# Screening crystals of four elements for a target formation energy

I search 8 crystals of four elements for a formation energy of -1.43 eV/atom, within 0.05 eV/atom, calculating each candidate in turn with PBEsol in the unnamed plane-wave code. From earlier calculations I already have the mean nearest-neighbour distance for every candidate:

| candidate | structure | mean nearest-neighbour distance (Å) |
|---|---|---|
| YSc3GaN5 | I4mm | 2.1475 |
| HfTi3CN3 | P4mm | 2.0941 |
| SrCd2AsP | P4mm | 2.7065 |
| Ta2WMoN4 | Amm2 | 2.1850 |
| Mg2VGaP4 | I-4 | 2.3367 |
| In5AsP2N2 | Cm | 2.2945 |
| Hf2Ti4C3N3 | Cm | 2.1595 |
| KAuRe2O8 | I-4 | 1.8798 |

Earlier results for crystals of four elements show that those with a larger mean nearest-neighbour distance mostly have a higher formation energy. I use this to choose the next candidate.

1. The search begins with YSc3GaN5. Its formation energy is -1.55 eV/atom.
2. The result is below the target. Next is Hf2Ti4C3N3, with a larger mean nearest-neighbour distance of 2.1595 Å, which gives -1.44 eV/atom.

With this crystal the search is complete after two runs.